Which of 9 crystals of 5 elements has a formation energy of -3.4824 eV/atom, within 0.1000 eV/atom? To answer this, we run MACE-MPA-0 calculations in MACE 0.3.16, one candidate at a time. Each candidate's mean nearest-neighbour distance is known from earlier calculations. The values are as follows.

| candidate | structure | mean nearest-neighbour distance (Å) |
|---|---|---|
| La2Y2ScAl3O12 | P-4 | 2.0109 |
| In4Tl4I3Br4Cl | I4mm | 3.3100 |
| MnFeCo2Ni2Pt2 | P4/mmm | 2.5374 |
| Zr12AlInCo2Sb2 | P-6 | 2.7993 |
| Al2GaInAs3N | Amm2 | 2.2688 |
| ZrHfCo4Si3Ge | Amm2 | 2.3666 |
| BaCaYAsO6 | F-43m | 2.1076 |
| BaSrTiNbO6 | F-43m | 2.1864 |
| Ba2Sc4ZrTiO12 | Pm | 2.1070 |

For crystals of 5 elements, earlier results link a larger mean nearest-neighbour distance to a higher formation energy in most cases, and this guides the choice. The first candidate is Ba2Sc4ZrTiO12, and its formation energy is -3.2989 eV/atom. Because the result is too high, we move to a smaller mean nearest-neighbour distance and choose La2Y2ScAl3O12 (2.0109 Å). Its result is -3.4600 eV/atom. The search stops here, after two runs, because this crystal meets the target closely enough.